Using PBEsol in VASP 6.6.1, we calculated the longitudinal speed of sound for one candidate at a time in order to find which of 13 crystals of space group Cm reaches 4.369 km/s within 0.100 km/s. Values of mean nearest-neighbour distance for each candidate, taken from earlier calculations, are listed below.

```
candidate      mean nearest-neighbour distance (Å)
Zn2CdHgS4                                   2.3729
Mg2Zn3CdO6                                  1.9838
Al4SbAs2P                                   2.4391
Ga3SbAsP                                    2.4213
Sc2SiGeO7                                   1.7534
Cd2SeS                                      2.5570
Mg3ZnSe4                                    2.5054
Al3GaIn2As3P3                               2.4148
Al2GaAsP2                                   2.3779
TaNbO5                                      1.8832
Nb2AsP3                                     2.4921
Ca2Mg3CdSb4                                 2.9168
YAl2GaN4                                    1.9392
```

Among crystals of space group Cm, earlier results show that a larger mean nearest-neighbour distance generally goes with a lower longitudinal speed of sound. This trend guided the choice of candidates.

The initial candidate was TaNbO5, whose longitudinal speed of sound came out at 4.490 km/s. With the result above the target, the search moved to YAl2GaN4, whose mean nearest-neighbour distance is larger at 1.9392 Å, and obtained 7.260 km/s. The result for YAl2GaN4 moved away from the target, contrary to the rule of thumb, which indicates that the mean nearest-neighbour distance is not the only factor. The search was nevertheless continued. To lower the value, a candidate with a larger mean nearest-neighbour distance was selected. Cd2SeS, with 2.5570 Å, gave 3.837 km/s. Linear estimation from the two most recent results points to a mean nearest-neighbour distance of about 2.4610 Å. Among the remaining crystals, Al4SbAs2P, with 2.4391 Å, is closest and gave 5.761 km/s. Fitting a straight line to the last two results suggests a mean nearest-neighbour distance of roughly 2.5244 Å. Mg3ZnSe4, at 2.5054 Å, is the closest of the candidates left and gave 4.432 km/s. As the value lies within the tolerance, this is the crystal sought, found after five runs.